# The Young's modulus across crystals that contain nitrogen: locating a target value

Which of 13 crystals that contain nitrogen has a Young's modulus of 386 GPa (tolerance 10 GPa)? Candidates are evaluated sequentially with PET-OMat-S in UPET.

The formation energy of the candidates, known from previous calculations, is listed below.

```
candidate   structure  formation energy (eV/atom)
TiNbCN          I-4m2                     −1.0619
ZrW3N4           P3m1                     −0.3272
Ti2NbC2N         I4mm                     −1.0551
ZrNb4CrN6        P3m1                     −0.9872
Ti4MoN5          R-3m                     −1.4664
Zr2Hf3CrN6       P2/m                     −1.5621
Mn6Ga2CN       P4/mmm                     −0.2622
Al3In3P2N4         Cm                     −0.4017
Hf2TiV2N5        Immm                     −1.4634
GaIn2AsN2        P3m1                      0.0458
Hf3CN2           C2/m                     −1.5899
Sc3TiN4         Pm-3m                     −1.9048
ScAlGa2N4       P-4m2                     −0.9852
```

The selection is guided by earlier results for crystals that contain nitrogen: in these, the Young's modulus mostly falls as the formation energy rises. The first calculation, for ScAlGa2N4, yields 200 GPa. The result is too low. Next is a crystal with a lower formation energy: Hf3CN2, with −1.5899 eV/atom. It gives 393 GPa. As this result lies within tolerance of the target value, this crystal is the one sought.